Finding the share of O replaced by S that gives LaCO (C2/m) the wanted density

To find out at which share of O replaced by S the density of LaCO (C2/m) equals 4.71 g/cm³ within 0.02 g/cm³, a series of MACE-MPA-0+D3(BJ) runs was made in MACE. We only have calculations at 0, 25, 50 and 75 %, so those are the settings to choose from.

A first calculation at 50 % comes out at 4.75 g/cm³. The target is lower than that, but one point isn't enough to know which way to go. A run at 75 % gives 4.71 g/cm³. This lands within the tolerance around the target of 4.71 g/cm³, so no further runs are needed.